To find a crystal among 15 crystals that contain hydrogen whose density equals 5.4 g/cm³ within 0.2 g/cm³, we calculated the density candidate by candidate using PBEsol in ABINIT. The mean atomic mass of each candidate is already known and is listed in the following table.

| candidate | mean atomic mass (u) |
|---|---|
| CaGaSnH (P3m1) | 57.38 |
| Mg3H3N (Pm-3m) | 12.85 |
| LiH (P6_3/mmc) | 3.97 |
| Li2H4BrClO2 (P2_1/m) | 16.53 |
| AlGaH6 (Imma) | 12.84 |
| KHO (R3m) | 18.70 |
| LuYH6O6 (P-6) | 26.14 |
| ScH2 (fluorite) | 15.66 |
| GaHO2 (Pnnm) | 25.68 |
| LaYH6O6 (P-6) | 23.56 |
| NiH (rock salt) | 29.85 |
| TiH2 (I4/mmm) | 16.63 |
| ZrH2 (fluorite) | 31.08 |
| SrAlGeH (P3m1) | 47.06 |
| InH3O3 (P6_3/m) | 23.69 |

Earlier results for crystals that contain hydrogen link a higher mean atomic mass to a higher density in most cases, and this tendency served as a guide in choosing among them.

For the first candidate, InH3O3, we obtain a density of 4.3 g/cm³. The value falls short of the target, and we therefore selected ZrH2, whose mean atomic mass of 31.08 u is higher. Its calculation gives 5.7 g/cm³. Going by a linear estimate through the last two results, the target lies at a mean atomic mass near 29.50 u. Among the remaining crystals, NiH is closest with 29.85 u, and it gives 8.0 g/cm³. Against the rule of thumb, NiH yields a value further from the target, so the mean atomic mass alone cannot account for the trend. We continued with the candidates still left. As the value lies above the target, the search continued with GaHO2, which has a lower mean atomic mass of 25.68 u and gives 5.5 g/cm³. The crystal thus meets the target of 5.4 g/cm³ within the tolerance and is the one the search was aimed at.